Screening crystals that contain carbon for a given density

Among 11 crystals that contain carbon, one with a density of 7.986 g/cm³, within 0.300 g/cm³, is sought. Calculations use PBEsol in Quantum ESPRESSO 7.5, for one candidate at a time. For all candidates, the mean atomic mass is known in advance. It is given below.

| candidate | structure | mean atomic mass (u) |
|---|---|---|
| GeSn4C3 | P-43m | 73 |
| ZrTaPC | P4/mmm | 79 |
| Ti8CN3 | C222 | 36 |
| SiC | I2_12_12_1 | 20 |
| NbWCN | Pm | 76 |
| Nb2CN | Imma | 53 |
| NbW2CN2 | Pm | 83 |
| NbWC2 | P4/mmm | 75 |
| Cr4CN3 | Pmmm | 33 |
| GeSnPb3C3 | R3m | 106 |
| Si2Ge2SnC | P3m1 | 55 |

Among crystals that contain carbon, earlier results link a higher mean atomic mass to a higher density in most cases. This guides the search. Ti8CN3 is calculated first. It gives 4.836 g/cm³. This lies below the target. We therefore try Nb2CN, whose mean atomic mass is higher, at 53 u. Its result is 8.155 g/cm³. This is the crystal that was sought.